**Finding the share of Hf replaced by Zr that gave ScHf4AlN2 (P-6m2) a set formation energy**

Task: find the share of Hf replaced by Zr at which the formation energy of ScHf4AlN2 (P-6m2) reached -1.0542 eV/atom, within 0.0020 eV/atom. Calculations were run with PBEsol in GPAW. Only the settings 0, 25, 50, 75 and 100 % were available for runs.

Started at 25 %. Result: -1.0631 eV/atom. Since the value was too low and one run gave no direction, the next run was placed at 50 %. Result: -1.0779 eV/atom.

A linear estimate placed the target at about 10 %. The run was made at 0 % instead, as the nearest possible setting, and gave -1.0541 eV/atom. This result was close enough to the target of -1.0542 eV/atom, within the tolerance, and the search was finished.

Each run described above is listed here in the order it was done.

```json
[
  {"share replaced (%)": 25, "formation energy (eV/atom)": -1.0631},
  {"share replaced (%)": 50, "formation energy (eV/atom)": -1.0779},
  {"share replaced (%)": 0, "formation energy (eV/atom)": -1.0541}
]
```